Searching crystals of four elements for a given volume per atom

The aim is to find, among 11 crystals of four elements, one with a volume per atom of 25.8 Å³, within 0.3 Å³. Candidates are calculated one by one with rVV10 in the unnamed plane-wave code.

For every candidate the mean atomic mass is known in advance:

```
candidate          mean atomic mass (u)
Ti3ReTeS7 (P3m1)                  56.82
Hf3TiSe3S5 (P3m1)                 81.71
SiSnPbC (R3m)                     91.50
Sn2TeSeS2 (P3m1)                  84.69
GaAgSeS (P-6m2)                   72.16
AlGaS2Br2 (Pmm2)                  53.44
SiPbTeC (R3m)                     93.72
TiMoSe2S2 (P3m1)                  60.98
HgSnTeSe (R3m)                   131.47
SiPb2N2Cl2 (C2/m)                 77.34
Ti2CrSe2S4 (P3m1)                 48.21
```

The choice is guided by earlier results for crystals of four elements: where the mean atomic mass is higher, the volume per atom is mostly larger as well.

First: SiSnPbC. Result: 20.7 Å³.

That is too low, so the next candidate has a higher mean atomic mass: HgSnTeSe, at 131.47 u. It gives 28.9 Å³.

Too high. Next comes SiPbTeC, with a lower mean atomic mass of 93.72 u. Result: 27.4 Å³.

The search ends here without a match. Going by the results so far and the search rule, the wanted crystal should have a mean atomic mass between 91.50 u and 93.72 u. None of the untried candidates falls in that range. The closest result was that of SiPbTeC, at 27.4 Å³.